**Which thickness of a hydrogen-capped film with (110) faces gives SiC (zinc blende) the wanted electron affinity**

The question was at which thickness of a hydrogen-capped film with (110) faces the electron affinity of SiC (zinc blende) reached 2.815 eV, within 0.030 eV. We answered it with PBEsol calculations in VASP. The answer had to come from runs at 6.2, 7.7, 9.2 and 10.8 Å. Those were the only settings allowed.

At 7.7 Å, the first run gave 3.179 eV.

That was too high. One run did not show which way to go, so we tried 9.2 Å. It gave 3.188 eV.

The last step went the wrong way. We crossed to the other side, to 6.2 Å. It gave 2.819 eV.

This lay within the tolerance of the target, so we stopped.